Finding the wanted shear modulus among crystals that contain gallium

You want to know which of 12 crystals that contain gallium comes to a shear modulus of 20 GPa, give or take 3 GPa. I work through them one at a time with MACE-MPA-0 in MACE. From earlier calculations, the candidates have the following values of formation energy.

```
candidate,structure,formation energy (eV/atom)
Ga6In2SbAsP6,Cm,-0.30
ScAl2GaN4,P3m1,-1.22
ScAlGaN3,P3m1,-1.04
Nb2AlGa5,Cmmm,-0.33
AlGa2P3,P3m1,-0.50
ScHfAlGa,Imma,-0.42
GaIn4Sb5,Imm2,-0.12
LiGa2Ag,Heusler,-0.18
ScGaO3,C2/c,-2.70
Ga2In3AsP4,R3m,-0.28
ScGaInN3,Cm,-0.69
Ga3InSb2P2,Pm,-0.19
```

Among crystals that contain gallium, a higher formation energy mostly goes with a lower shear modulus, according to earlier results. That guides which candidate I try.

1. My first calculation is for Ga6In2SbAsP6 and gives 35 GPa.
2. Since the result lies above the target, I pick GaIn4Sb5, whose formation energy is higher at -0.12 eV/atom. It gives 19 GPa.

It falls within the tolerance, so this crystal is the one, found after two runs.